Which of 8 crystals that contain zinc has a mean nearest-neighbour distance of 2.7804 Å, to within 0.0300 Å? To answer this, the mean nearest-neighbour distance is calculated for one candidate at a time, with PET-OMAD-S in UPET.

The mean atomic mass is already known for every candidate and is listed in the table below.

| candidate | structure | mean atomic mass (u) |
|---|---|---|
| Zn3Al2Ge3N8 | Cmm2 | 36.3 |
| Ba3ZnCd2 | P-3m1 | 117.0 |
| ZnPbSe2 | P3m1 | 107.6 |
| Sr3Ca3Zn2Au2 | Amm2 | 90.8 |
| Zn3CdSeS3 | R3m | 60.5 |
| Zn2Hg2SeS3 | P3m1 | 88.4 |
| Zn2Pt | antifluorite | 108.6 |
| Ca2ZnCl2O2 | I4/mmm | 35.5 |

Within crystals that contain zinc, earlier calculations suggest that a higher mean atomic mass usually comes with a larger mean nearest-neighbour distance. That tendency guides which candidate is tried next.

1. Starting with Zn2Hg2SeS3, we obtain a mean nearest-neighbour distance of 2.4173 Å.
2. Since the value falls short of the target, the next candidate should have a higher mean atomic mass. This is Ba3ZnCd2, at 117.0 u, which yields 3.5359 Å.
3. Assuming a straight line through the last two results gives an estimated mean atomic mass of 97.7 u. Of the candidates still open, Sr3Ca3Zn2Au2, with 90.8 u, is closest. It gives 3.0804 Å.

The search ends here without a match. Judging by the results so far and the rule that guided the search, the crystal sought should have a mean atomic mass between 88.4 u and 90.8 u, yet none of the candidates still untried falls in that range. The closest result was that of Sr3Ca3Zn2Au2, at 3.0804 Å.